Task: find which of 9 crystals with the rutile structure has a minimum direct gap of 6.85 eV, within 0.20 eV. The minimum direct gap is calculated for one candidate at a time with LDA in FLEUR. Before these calculations, each structure was relaxed with r2SCAN. Each candidate is listed with its known mean atomic mass:

```
candidate	mean atomic mass (u)
MgF2	20.8
CdCl2	61.1
GeO2	34.9
PbCl2	92.7
CaCl2	37.0
MgH2	8.8
MgCl2	31.7
CaF2	26.0
SiO2	20.0
```

Earlier results for crystals with the rutile structure indicate that those with a higher mean atomic mass mostly have a smaller minimum direct gap, and the search uses this.

The first candidate is CaF2, with a minimum direct gap of 6.49 eV. The result lies below the target, so the search moves to a lower mean atomic mass. MgF2, at 20.8 u, gives 6.86 eV. MgF2 gives 6.86 eV, which meets the target of 6.85 eV. The search took two runs.